This search goes through 12 crystals that contain selenium to find a density of states near the Fermi level of 0.58 states/eV per atom, within 0.02 states/eV per atom. We calculate the density of states near the Fermi level with optB88-vdW in SIESTA for one crystal at a time.

For each candidate, the volume per atom is already known from earlier calculations:

| candidate | structure | volume per atom (Å³) |
|---|---|---|
| In2Se3 | R-3m | 26.73 |
| FeCu3Se2S2 | Cmm2 | 19.88 |
| GaSbTeSe2 | Cm | 27.71 |
| WSnSe4 | P2/m | 25.23 |
| CrSe2 | P-3m1 | 20.94 |
| Ni2SeSO | P-6m2 | 13.90 |
| TiSnSe2S2 | P2/m | 23.29 |
| NbCrSe2S2 | P3m1 | 19.84 |
| Cd3Se2S | I4/mmm | 22.43 |
| Ga4Te5Se | R-3m | 27.46 |
| Zr2SeN | P4/mmm | 16.89 |
| ScSe | NiAs type | 20.98 |

The choice follows a trend from earlier results for crystals that contain selenium: those with a larger volume per atom mostly have a lower density of states near the Fermi level. The search starts with Ga4Te5Se, whose density of states near the Fermi level comes out as 0.41 states/eV per atom. This is too low, so the next candidate has a smaller volume per atom: TiSnSe2S2, with 23.29 Å³. It gives 0.29 states/eV per atom. The value for TiSnSe2S2 moves the wrong way. Clearly the volume per atom is not all that counts. Since the value is too low, we choose Zr2SeN, with a smaller volume per atom of 16.89 Å³. The calculation gives 0.61 states/eV per atom. Since the value is too high, we choose NbCrSe2S2, with a larger volume per atom of 19.84 Å³. The calculation gives 0.60 states/eV per atom. The crystal thus fulfils the condition, and the search ends after four runs.